Here the question is which of 12 crystals that contain cadmium has a minimum direct gap of 1.1 eV, within 0.1 eV. To answer it, I calculate the minimum direct gap with HISS in the unnamed code, one crystal at a time. Before these calculations, I relaxed the crystal structures with r2SCAN.

For every candidate I already know the mean atomic mass, as the following table shows.

| candidate | mean atomic mass (u) |
|---|---|
| CdCN2 (R-3m) | 38 |
| MgCdGe2P4 (I-4) | 51 |
| ZnCdO2 (P3m1) | 52 |
| CdAg2SnSe4 (I-42m) | 95 |
| Zn2CdHgSe4 (R3m) | 95 |
| CdSiP2 (I-42d) | 51 |
| Cd4Te3Se (P-4m2) | 114 |
| CdGeP2 (I-42d) | 62 |
| ZnCdTe2 (P3m1) | 108 |
| CdPb2Te2Se (I4/mmm) | 143 |
| CdGeAs2 (I-42d) | 84 |
| MgCdPb2P4 (I-4) | 84 |

Within crystals that contain cadmium, the earlier data show that a higher mean atomic mass usually means a smaller minimum direct gap. This guides which crystal I look at next. For ZnCdO2, the first crystal I calculate, the result is 1.6 eV. That is too high, so I turn to a crystal with a higher mean atomic mass: CdGeP2, whose mean atomic mass is 62 u. It gives 2.1 eV. I expected CdGeP2 to come closer, but its result moved away from the target. The mean atomic mass is clearly not all that counts, so I continue. To bring the value down, I go to a crystal with a higher mean atomic mass: CdAg2SnSe4 (95 u). It gives 1.1 eV. This crystal meets the requirement, so no further candidates need to be checked.